The aim is to identify one of 11 crystals that contain potassium with a band gap of 1.35 eV, accurate to 0.10 eV, and PBEsol calculations in GPAW are carried out candidate by candidate. Structural relaxation preceded the calculations and was performed with PBE. For all candidates the mean atomic mass is available in advance, as the following table shows.

| candidate | mean atomic mass (u) |
|---|---|
| KIO4 (I4_1/a) | 38.3 |
| RbKZn2F6 (Fm-3m) | 36.9 |
| K2Cd2SbP (P3m1) | 76.0 |
| KNaTaAsO6 (F-43m) | 41.4 |
| RbKMg4As2S2 (C222) | 43.6 |
| KIr4O8 (I4/m) | 72.0 |
| K4Na4SiGe3As8 (C2) | 54.7 |
| KNaGeAs2 (C2) | 56.9 |
| K4Na4Si3GeAs8 (C2) | 50.2 |
| KTaO3 (R3m) | 53.6 |
| K2TaNbO6 (P4/mmm) | 44.8 |

Earlier results for crystals that contain potassium show that those with a higher mean atomic mass mostly have a smaller band gap, and this trend guided the choice of candidates.

KIO4 is taken as the first candidate and yields 2.52 eV.

Too high a result leads next to K4Na4SiGe3As8, whose mean atomic mass of 54.7 u is higher, and the calculation gives 0.62 eV.

On a linear estimate from the two latest results, the target corresponds to a mean atomic mass of roughly 48.4 u, so K4Na4Si3GeAs8 (50.2 u), the closest of those left, is calculated next and yields 0.70 eV.

As the result falls short of the target, the search turns to a crystal with a lower mean atomic mass, namely KNaTaAsO6 (41.4 u), and obtains 1.95 eV.

Joining the last two results by a straight line suggests a mean atomic mass near 45.6 u. The nearest remaining candidate is K2TaNbO6, with 44.8 u, for which the result is 1.50 eV.

In this case the search was unsuccessful. Its guiding rule and the data gathered indicate that the wanted crystal would have a mean atomic mass between 44.8 u and 50.2 u. Because no untested candidate lies within that interval, the search stopped at this point, with K2TaNbO6's value of 1.50 eV as the nearest result.